The aim is to find the biaxial strain in the (11-20) plane that brings the minimum direct gap of GaN (wurtzite) to 3.35 eV, to within 0.03 eV. Calculations use PBE0@PBE in GPAW. Geometries were relaxed with PBE before the runs reported here. The available settings are -1.2, 0, +1.2 and +2.4 %, and runs are limited to these.

Starting at -1.2 %, the calculation yields 3.69 eV. Because the first run already sat at one end of the range and came out too high, the search can only move to one side. With 0 %, the result is 3.57 eV.

Next, a linear estimate: about +2.2 %. The nearest available setting is +2.4 %, and it gives 3.10 eV. Linearly, the last two runs point to about +1.1 %. Running at +1.2 %, the nearest available, yields 3.34 eV. The target of 3.35 eV is thus met within the tolerance after four runs.